The question here is which of 8 crystals of space group P3m1 has an effective electron mass of 0.582 mₑ, within 0.020 mₑ. We calculate the effective electron mass for one candidate at a time, using SCAN in VASP 6.6.1. Before these calculations, the structures were relaxed with a different method, r2SCAN.

We start from results that are already available. Earlier calculations give the following values of minimum direct gap for the candidates.

| candidate | minimum direct gap (eV) |
|---|---|
| Si2GePbO8 | 1.252 |
| Si2GeSnO8 | 3.233 |
| Si4GeSn | 0.582 |
| AlGa2Sb2P | 0.405 |
| AlIn5As3P3 | 0.646 |
| ZrSi2GeO8 | 4.743 |
| AlBP2 | 1.283 |
| LaAlO3 | 2.306 |

For crystals of space group P3m1, earlier calculations show that the effective electron mass is mostly larger where the minimum direct gap is larger. We made use of this trend when choosing candidates.

First we calculate AlBP2 and obtain 0.417 mₑ. The last result falls short, so we go to LaAlO3, where the minimum direct gap is larger (2.306 eV). The calculation gives 0.594 mₑ. That matches the target of 0.582 mₑ, and the search stops after two runs.